This page records a search among 12 films that contain aluminium for an electron affinity of 3.67 eV (tolerance 0.07 eV). Each candidate was calculated individually with HSE06@PBE as implemented in GPAW. The crystal structures used here had previously been relaxed with PBEsol. For each candidate, the band gap has already been calculated. These values are collected below.

| candidate | crystal structure | film | band gap (eV) |
|---|---|---|---|
| AlHO2(001) | Pa-3 | 4.8 Å | 6.0 |
| AlGaInAs3(100) | Imm2 | 4.1 Å | 2.1 |
| AlBPN(11-20) | R3m | 9.5 Å | 1.9 |
| AlN(110) | zinc blende | 13.9 Å | 4.0 |
| GaAlAs2(11-20) | R3m | 18.0 Å | 1.5 |
| AlBN2(010) | Cm | 8.2 Å | 3.2 |
| AlGaS3(100) | C2/m | 15.1 Å | 2.0 |
| InAlN2(110) | I-42d | 10.0 Å | 2.1 |
| Al3InN4(11-20) | P3m1 | 8.0 Å | 2.5 |
| Al2Ga2SbAsP2(010) | Cm | 4.0 Å | 2.4 |
| GaAl3N4(11-20) | P3m1 | 4.7 Å | 3.0 |
| Al2SbP(11-20) | P3m1 | 8.2 Å | 1.8 |

Among films that contain aluminium, a larger band gap has in earlier results mostly gone together with a smaller electron affinity, and the search makes use of this.

For InAlN2(110), the first candidate, the calculated electron affinity is 4.06 eV. The next candidate is Al3InN4(11-20), selected for its larger band gap of 2.5 eV, since the previous value was too high. Its result is 3.62 eV. This crystal meets the target within the tolerance and is the one sought.